**Dependence of the density of PbO (P4/nmm) on the share of Pb replaced by Mg and choice of a working point**

We look for the share of Pb replaced by Mg that brings the density of PbO (P4/nmm) to 2.089 g/cm³ within 0.300 g/cm³, calculating with rev-vdW-DF2 in VASP 6.6.1. Calculations are available only at the following settings: 0, 25, 50, 75 and 100 %.

At 50 %, the starting point, the calculation gives 6.251 g/cm³. A second run at 25 % is needed, as the value is too high and one point alone cannot show which way to go. It yields 7.565 g/cm³.

After a step in the wrong direction, the search reverses, and the next run at 75 % returns 4.150 g/cm³. The value moved toward the target but did not reach it. Going further, to 100 %, gives 2.084 g/cm³. This value satisfies the tolerance, so the protocol stops at this point.